For SnS (Pnma), the strain normal to the plane depends on the biaxial strain in the (010) plane. The search seeks a strain normal to the plane of −1.167 %, within 0.100 %. The calculations use UPET 0.3.1 with PET-OMat-S. The possible settings are -2.4, -1.2, +1.2 and +2.4 %. Values between them were not calculated.

The first run is made at −2.4 %. The result is 1.624 %.

So far the value was too high. The search moved to +1.2 % because a crystal that is stretched in a plane usually gets thinner across it. This run gave −0.528 %.

A linear estimate from the last two runs puts the target near +2.3 %. The closest setting is +2.4 %, which gives −1.135 %.

The result lies within the tolerance. No further runs were needed.